The runs below search 10 crystals that contain magnesium for one with a volume per atom of 11.50 Å³, within 0.80 Å³. Candidates are taken in turn, and each is calculated with PBE in VASP.

Before any calculation of the target property, the mean atomic mass of every candidate was already available, as listed below.

| candidate | structure | mean atomic mass (u) |
|---|---|---|
| MgHgS2 | R3m | 72.3 |
| Mg3CdHg2Te6 | Pm | 112.7 |
| MgZnCd2Se4 | Pc | 78.8 |
| CaMgCuS3 | P-6 | 37.4 |
| MgZn2 | C2/m | 51.7 |
| Er3Mg2Cr13 | R-3m | 68.1 |
| MgCu2O3 | P3m1 | 33.2 |
| MgCd3 | R-3m | 90.4 |
| LaMgBN | P4/nmm | 47.0 |
| MgZn5Pb2Te8 | P3m1 | 111.7 |

The choice of candidates followed a trend seen in earlier results for crystals that contain magnesium, where a higher mean atomic mass mostly comes with a larger volume per atom. For CaMgCuS3, the first crystal tried, the result is 21.02 Å³. To bring the value down, the search turns to MgCu2O3, which has a lower mean atomic mass of 33.2 u. Its result is 11.89 Å³. The search ends with MgCu2O3, whose value of 11.89 Å³ meets the target after two runs in total.